Among 15 crystals that contain molybdenum, we look for one whose Debye temperature comes to 562 K, allowing 10 K either way. We calculate the Debye temperature with PET-OMat-S in UPET, one crystal at a time.

Here are the candidates together with their volumes per atom, taken from earlier calculations.

| candidate | volume per atom (Å³) |
|---|---|
| Co3Mo3Si2Ge2 (Pm) | 14.14 |
| TaWMoAs3 (R3) | 16.82 |
| CrMoSb4 (P2/m) | 23.38 |
| Al10CuMo (R-3) | 15.69 |
| Ta2MoSi6 (Immm) | 14.36 |
| Hf2NbMoC4 (R3m) | 11.66 |
| Hf3Ga3Mo2 (P6_3/mcm) | 17.66 |
| Ta2NbWMo2C3N3 (Cm) | 10.57 |
| MoP (I4_1md) | 14.53 |
| MoP (WC type) | 14.49 |
| TiAlCoMo (Pmmm) | 14.05 |
| MoSe2O9 (Cmmm) | 13.44 |
| Ti2MoCN2 (I4mm) | 10.00 |
| TaAl2W3Mo2 (C2) | 15.86 |
| TiVMoC2 (R3m) | 11.22 |

Earlier results for crystals that contain molybdenum show that those with a larger volume per atom mostly have a lower Debye temperature. We can use this to guide our choice among the candidates.

We start with TiAlCoMo, whose Debye temperature comes out as 403 K.

Too low, so next comes Ta2NbWMo2C3N3 with a smaller volume per atom of 10.57 Å³, giving 561 K.

We can stop here: this crystal meets the target of 562 K.